### Search for a given bulk modulus among crystals of three elements

The question addressed here is which of 9 crystals of three elements has a bulk modulus of 69.17 GPa, within 4.00 GPa. The bulk modulus is calculated for one candidate at a time with CHGNet 0.3.0 in the chgnet package. For each candidate the mean nearest-neighbour distance is known from prior calculations, as set out below.

<table>
<tr><th>candidate</th><th>structure</th><th>mean nearest-neighbour distance (Å)</th></tr>
<tr><td>LiNbO3</td><td>R3c</td><td>1.94</td></tr>
<tr><td>LiZnP</td><td>half-Heusler</td><td>2.48</td></tr>
<tr><td>In2MoO6</td><td>P4_2/mnm</td><td>1.99</td></tr>
<tr><td>InAlN2</td><td>P3m1</td><td>1.97</td></tr>
<tr><td>TiCuO2</td><td>R-3m</td><td>1.92</td></tr>
<tr><td>HfSnO4</td><td>Cmmm</td><td>2.09</td></tr>
<tr><td>CdNiO2</td><td>R-3m</td><td>2.21</td></tr>
<tr><td>Ca3PbO</td><td>Pm-3m</td><td>2.65</td></tr>
<tr><td>AlInP2</td><td>P-4m2</td><td>2.43</td></tr>
</table>

Among crystals of three elements, previous calculations indicate that a larger mean nearest-neighbour distance generally accompanies a lower bulk modulus. The search is directed accordingly.

The first candidate is CdNiO2, and its bulk modulus comes out at 117.63 GPa.

Since the value exceeds the target, the search turns to a crystal with a larger mean nearest-neighbour distance, namely LiZnP (2.48 Å). The result is 53.89 GPa.

The last two results, taken along a straight line, suggest a mean nearest-neighbour distance near 2.42 Å. Among those not yet calculated, AlInP2 comes closest at 2.43 Å. Its result is 59.17 GPa.

Taken together with the guiding rule, the results place the mean nearest-neighbour distance of the desired crystal between 2.21 Å and 2.43 Å, in keeping with the target of 69.17 GPa. No candidate yet to be examined has a mean nearest-neighbour distance in this range, and the search therefore concluded without a result. Of the crystals computed, AlInP2 came closest, with 59.17 GPa.